For Ga4SeS3 (P3m1), runs with PBE+D3(BJ) in GPAW search for the strain along [1-100] under uniaxial stress that brings the minimum direct gap to 1.445 eV, within 0.020 eV. Runs are possible only at -2.4, -1.2, 0, +1.2 and +2.4 %.

The search begins at 0 %, with a result of 1.337 eV. One point cannot show which way raises the value, so a second run is made at +1.2 %: 1.225 eV.

Drawing a straight line through the last two points puts the target near −1.2 %, so −1.2 % comes next and gives 1.439 eV. This falls within the tolerance, so the search for 1.445 eV ends with three runs.